We search 10 crystals of space group P4/mmm for one with an effective electron mass of 0.513 mₑ to within 0.020 mₑ, running vdW-DF-cx calculations in SIESTA 5.4.2 one candidate at a time. All calculations start from structures relaxed earlier with PBE.

Earlier calculations give the band gap of each candidate, listed below.

| candidate | band gap (eV) |
|---|---|
| Cs2SnPbCl6 | 1.4 |
| Ba2SrZr3O9 | 3.1 |
| CsRbGe2Br6 | 0.7 |
| LiMg6GaO8 | 2.3 |
| LaYAl2O6 | 3.1 |
| TiSnPb2O6 | 1.9 |
| CsRbPb2Br6 | 1.8 |
| HfTiPb2O6 | 1.7 |
| CsRbSn2Br6 | 0.7 |
| BaCaHf2O6 | 3.5 |

In earlier results for crystals of space group P4/mmm, band gap and effective electron mass mostly rise together: a larger band gap tends to mean a larger effective electron mass.

We start with Cs2SnPbCl6, whose effective electron mass comes out as 0.240 mₑ.

With the result below the target, the next choice is LiMg6GaO8, which has a larger band gap of 2.3 eV. Its result is 0.432 mₑ.

Since the result is below the target, we pick a crystal with a larger band gap, namely LaYAl2O6 (3.1 eV). It gives 0.502 mₑ.

This crystal is the one we were looking for, and the search stops here.